Which of 10 crystals of space group Pm that contain sulfur has an effective hole mass of 0.330 mₑ, within 0.040 mₑ? We answer this by calculating the effective hole mass of one candidate after another with rVV10 in VASP 6.6.1.

For each candidate, the band gap from earlier calculations is given below.

```json
[
  {"candidate": "Ge2Pb2TeSe2S", "band gap (eV)": 0.422},
  {"candidate": "Th2Se3S3", "band gap (eV)": 1.354},
  {"candidate": "Pt2Sn2Se5S3", "band gap (eV)": 0.401},
  {"candidate": "CdSn5S6", "band gap (eV)": 0.589},
  {"candidate": "Ge7SnSe7S", "band gap (eV)": 0.704},
  {"candidate": "Bi4Se3S3", "band gap (eV)": 1.049},
  {"candidate": "Ge4Te2SeS", "band gap (eV)": 0.691},
  {"candidate": "Ge4Te3S", "band gap (eV)": 0.380},
  {"candidate": "Pb4SO3", "band gap (eV)": 1.314},
  {"candidate": "ThSe2S", "band gap (eV)": 0.946}
]
```

Earlier results for crystals of space group Pm that contain sulfur link a larger band gap to a larger effective hole mass in most cases, and the candidates are chosen accordingly.

The calculation begins with Th2Se3S3 and yields 1.308 mₑ.

Since the result exceeds the target, the next candidate has a smaller band gap. This is CdSn5S6 (0.589 eV), which gives 0.429 mₑ.

Drawing a straight line through the last two points gives a band gap of about 0.503 eV for the target. Ge2Pb2TeSe2S, with 0.422 eV, is the nearest of those left and gives 0.340 mₑ.

This matches the target of 0.330 mₑ, so the search ends with this crystal.